A search for a target mean nearest-neighbour distance of CsMn2P2 (I4/mmm) by adjusting the biaxial strain in the (001) plane

Calculations with MACE-MPA-0 in MACE 0.3.16 are used to find the biaxial strain in the (001) plane at which CsMn2P2 (I4/mmm) has a mean nearest-neighbour distance of 2.562 Å, to within 0.001 Å. The choice is limited to -1.6, -0.8, 0, +0.8 and +1.6 %, because runs were possible only at these settings.

Starting at -1.6 % gives a value of 2.544 Å. Up to this point the value was too low. It is known that stretching a crystal usually moves its atoms apart, so the search moved to 0 % and obtained 2.553 Å. A linear estimate from the last two runs puts the target at about +1.60 %, so the next run is at +1.6 %, the nearest setting available. It gives 2.562 Å. This is within the tolerance, so the search ended after three runs.